Search over biaxial strain in the (100) plane for a prescribed mean nearest-neighbour distance of Sn2TeSe (P4/mmm)

We sought the biaxial strain in the (100) plane at which the mean nearest-neighbour distance of Sn2TeSe (P4/mmm) reaches 3.0873 Å, within 0.0008 Å, using r2SCAN+rVV10 calculations in VASP 6.6.1. Runs are available at 0, +0.75, +1.5 and +2.25 % and at no other settings.

A calculation at 0 % gives a value of 3.0811 Å. The current value is too low. As stretching a crystal usually moves its atoms apart, the appropriate next setting is +0.75 %, and this yields 3.0848 Å. The last two values, joined by a straight line, point to about +1.26 %. Since +1.5 % is the closest available setting, it was used next and gives 3.0888 Å. Settings +0.75 % and +1.5 % are adjacent among those available, and the target of 3.0873 Å lies between their results, yet neither result falls within the tolerance. The closer of the two is +1.5 %, with 3.0888 Å. A linear interpolation between the two results reaches the target at about +1.22 %.